Among 13 crystals of the CsCl type that contain gold, a crystal with a density of 13.49 g/cm³, within 0.30 g/cm³, is sought. Each density comes from a PBEsol calculation in VASP 6.6.1, done one candidate after another. The table lists the mean atomic mass of each candidate, which is already known.

\begin{tabular}{lr}
\hline
candidate & mean atomic mass (u) \\
\hline
CsAu & 165 \\
LiAu & 102 \\
LuAu & 186 \\
AuMo & 146 \\
BeAu & 103 \\
NiAu & 128 \\
HfAu & 188 \\
AuPd & 152 \\
YAu & 143 \\
AuPt & 196 \\
MnAu & 126 \\
TiAu & 122 \\
TaAu & 189 \\
\hline
\end{tabular}

The choice is guided by earlier results for crystals of the CsCl type that contain gold: those with a higher mean atomic mass mostly have a higher density.

Starting with NiAu, the density comes out as 15.59 g/cm³. Too high. Next comes BeAu, whose mean atomic mass is lower at 103 u, and it gives 13.63 g/cm³. That value lies within the tolerance, and the search among crystals ends here after two runs.